Target change in volume per atom for Zn2GeSnO6 (R3) and the pressure that yields it

Target: a change in volume per atom of −5.0 % for Zn2GeSnO6 (R3), within 0.3 %. The pressure is varied. Runs use PBE in VASP 6.6.1. Runs are available only at 4, 8, 12 and 16 GPa.

The first run is at 16 GPa. It gives −8.5 %.

Since the first value was too low and came from an end setting, the search can only move one way. It moves to 8 GPa, which gives −4.8 %.

That is close enough to −5.0 %. Search done after two runs.